The aim is to find the strain along [0001] under uniaxial stress at which the density of FeNi2Pt (R-3m) reaches 12.593 g/cm³, within 0.006 g/cm³. Calculations with PBEsol in VASP 6.6.1 answer this. Only the settings -1, -0.5, 0, +0.5 and +1 % are accessible in the calculations.

The first run, at 0 %, gives 12.655 g/cm³. It is known that stretching a crystal usually lowers its density. With the current value too high, this fixes the side on which the next setting lies. The run at +1 % gave 12.594 g/cm³. This result lies within the tolerance, so the search ends here.